This search goes through 10 crystals that contain niobium to find one with a density of 6.07 g/cm³ within 0.20 g/cm³. The calculations use r2SCAN in VASP, one crystal at a time.

For all candidates, the mean atomic mass is known in advance. The values are as follows.

```
candidate           mean atomic mass (u)
NbAg3 (I4/mmm)                    104.13
NbP (P4/nmm)                       61.94
NbTe4 (P4/mcc)                    120.66
NbRh (Pmma)                        97.91
NbC (rock salt)                    52.46
Nb2SnC (P6_3/mmc)                  79.13
NbP2 (cubic Laves)                 51.62
NbAs (rock salt)                   83.91
NbRu (Cmmm)                        96.99
NbCu (rock salt)                   78.23
```

Since earlier results for crystals that contain niobium show that a higher mean atomic mass mostly goes with a higher density, the mean atomic mass serves as a guide in this search. The first candidate is NbAg3, and its density comes out as 9.93 g/cm³. That is above the target, so we choose NbP2, whose mean atomic mass of 51.62 u is lower. It gives 5.94 g/cm³. The search is complete after two runs, with this crystal as the result.